This record addresses the following question: at which biaxial strain in the (001) plane does the density of CoNi2Pt3 (C2/m) reach 16.072 g/cm³, within 0.030 g/cm³? The answer is determined by calculations with PBEsol in VASP. Results exist for the settings -1.5, -0.75, 0, +0.75 and +1.5 % only. Intermediate settings were not computed.

The first run, at 0 %, gives 16.185 g/cm³. As stretching a crystal usually lowers its density, and the value obtained so far was too high, the search continued with +0.75 %. The result was 16.056 g/cm³. This is within the tolerance, and the search ends here.